## Selecting from crystals that contain sodium by their band gap

Which of 11 crystals that contain sodium has a band gap of 2.94 eV, within 0.20 eV? We calculate the band gap for one candidate at a time with MS2 in GPAW. The calculations start from structures that had already been relaxed with PBEsol.

The mean atomic mass needs no new calculation. The values for all candidates are these:

| candidate | structure | mean atomic mass (u) |
|---|---|---|
| KNa2TlF6 | Fm-3m | 40.34 |
| NaTaSe3 | R3c | 88.17 |
| NaLiCu2Se2 | P4mm | 52.49 |
| CsNa3I4 | Pm-3m | 88.69 |
| Na2Cd3Se4 | P-43m | 77.68 |
| NaBiTeSe | P3m1 | 109.64 |
| NaInF4 | R-3m | 35.63 |
| NaInSe2 | R-3m | 73.94 |
| NaInCl4 | R-3m | 46.60 |
| NaF | rock salt | 20.99 |
| Na3Bi | P6_3/mmc | 69.49 |

Among crystals that contain sodium, a higher mean atomic mass has mostly gone together with a smaller band gap in earlier results. This helps us decide which candidate to try.

The first candidate is Na3Bi, and its band gap comes out as 0.00 eV. Too low, so we move to a lower mean atomic mass and try NaInF4 (35.63 u). Its result is 4.61 eV. Going by a linear estimate through the last two results, the target lies at a mean atomic mass near 47.90 u. Among the remaining crystals, NaInCl4 is closest with 46.60 u, and it gives 2.28 eV. A straight line through the last two results puts the target at a mean atomic mass of about 43.49 u. Of the candidates left, KNa2TlF6 comes nearest (40.34 u), and it gives 3.69 eV. No untried candidate has a mean atomic mass between 40.34 u and 46.60 u, which is where the results so far and the search rule place the wanted crystal. The search therefore closes here, after four runs, with NaInCl4's 2.28 eV as the closest result.